Target: a band gap of 4.064 eV for RbI (CsCl type), within 0.010 eV, to be reached by adjusting the biaxial strain in the (001) plane. Runs use r2SCAN in GPAW. Calculations are available at -2, -1, 0, +1 and +2 % and at no other settings.

At 0 % the result is 4.157 eV. The result lies above the target, so a second run at -1 % is needed to find the direction. It gives 4.180 eV. The last change moved away from the target, so +2 %, on the other side, is next and gives 3.965 eV. By a straight line through the last two points, the target lies at about +0.6 %. The run at +1 %, the closest setting available, gives 4.062 eV. The search ends with this run, as the result lies within the tolerance.